Selecting from crystals that contain tellurium a crystal with a wanted maximum zone-centre phonon frequency without LO shift

Which of these 10 crystals that contain tellurium reaches a maximum zone-centre phonon frequency without LO shift of 281.90 cm⁻¹, within 7.00 cm⁻¹? Candidates are calculated singly with PET-OMat-S in UPET.

Each candidate's mean atomic mass is available from the start:

```json
[
  {"candidate": "Sn5Te4Se", "structure": "C2/m", "mean atomic mass (u)": 118},
  {"candidate": "CdPb2Te3", "structure": "P-3m1", "mean atomic mass (u)": 152},
  {"candidate": "NaAsTeSe", "structure": "P3m1", "mean atomic mass (u)": 76},
  {"candidate": "Hg6Te2SeS3", "structure": "P3m1", "mean atomic mass (u)": 136},
  {"candidate": "MgZn2Hg2Te5", "structure": "I-4m2", "mean atomic mass (u)": 119},
  {"candidate": "Na2Mg2TeC", "structure": "Pmm2", "mean atomic mass (u)": 39},
  {"candidate": "Ge2TeS", "structure": "Pm", "mean atomic mass (u)": 76},
  {"candidate": "RbLuTeSe", "structure": "Pmm2", "mean atomic mass (u)": 117},
  {"candidate": "VTe2", "structure": "CdI2 type", "mean atomic mass (u)": 102},
  {"candidate": "Al4Te3", "structure": "R-3m", "mean atomic mass (u)": 70}
]
```

Use the trend found earlier for crystals that contain tellurium: a higher mean atomic mass mostly means a lower maximum zone-centre phonon frequency without LO shift. Calculating RbLuTeSe first yields a maximum zone-centre phonon frequency without LO shift of 172.95 cm⁻¹. This is too low, so a crystal with a lower mean atomic mass comes next: NaAsTeSe, with a mean atomic mass of 76 u. It gives 240.06 cm⁻¹. A straight line through the last two results puts the target at a mean atomic mass of about 50 u. Of the crystals left, Na2Mg2TeC comes nearest (39 u), and it gives 582.16 cm⁻¹. By a straight line through the last two points, the target needs a mean atomic mass near 71 u. Al4Te3, with 70 u, is closest among the rest and yields 277.09 cm⁻¹. Its value matches 281.90 cm⁻¹ within the tolerance, so this is the crystal looked for.